Progress on adjusting biaxial strain in the (001) plane to bring the mean nearest-neighbour distance of Ga2In6Se5S3 (Pm) to a target value

The question for Ga2In6Se5S3 (Pm) is at which biaxial strain in the (001) plane its mean nearest-neighbour distance reaches 2.499 Å, within 0.001 Å. We answer it with PBE+D3(BJ) calculations in VASP. The available settings are -2.4, -1.6, -0.8 and 0 %, and any answer must come from this list.

The search begins at 0 %, with a result of 2.522 Å. Our current value was too high. Physics helps here: stretching a crystal usually moves its atoms apart. That fixes the side of the next setting, -0.8 %, and the run there gave 2.514 Å. The last two runs define a straight line that crosses the target at about -2.30 %. At -2.4 %, the closest setting we can use, the result is 2.499 Å. The run at -2.4 %, giving 2.499 Å, meets the target of 2.499 Å. It took three runs.